Which of 14 crystals of three elements has a minimum direct gap of 1.971 eV within 0.100 eV? Candidates calculated in turn with RPBE using SIESTA.

From earlier calculations, mean nearest-neighbour distance is already available for each candidate:

```
candidate          mean nearest-neighbour distance (Å)
AlInP2 (R3m)                                    2.4511
Hf2SN2 (P6_3/mmc)                               2.2736
Cd2SeS (P-4m2)                                  2.6337
PdPtF8 (C2)                                     1.9439
AuBS2 (I-42d)                                   2.1251
CdSeO4 (Cmcm)                                   1.8306
Mg2TeS (R3m)                                    2.6006
TiWO5 (Pmn2_1)                                  1.8117
GaAlP2 (R3m)                                    2.4012
HfSi3O8 (Cmmm)                                  1.8366
Al3Sb2As (Imm2)                                 2.5895
HfWO5 (Pmn2_1)                                  1.9091
GaAlSb2 (P-4m2)                                 2.7262
SrZrO3 (I4/mcm)                                 2.2258
```

For crystals of three elements, earlier results give a trend: where the mean nearest-neighbour distance is larger, the minimum direct gap is mostly smaller. The choice of candidates follows this. Al3Sb2As first. Result 1.060 eV. To bring the result up, SrZrO3 is calculated next, with a smaller mean nearest-neighbour distance of 2.2258 Å. It gives 3.589 eV. Linear estimate puts the mean nearest-neighbour distance at about 2.4585 Å, so AlInP2 (2.4511 Å) is next. It gives 1.443 eV. From the last two results, linearly, target at mean nearest-neighbour distance ≈ 2.3957 Å. GaAlP2 comes closest with 2.4012 Å and gives 1.799 eV. Below target, so smaller mean nearest-neighbour distance next: Hf2SN2, mean nearest-neighbour distance 2.2736 Å, gives 2.006 eV. This is the crystal sought. Search closed.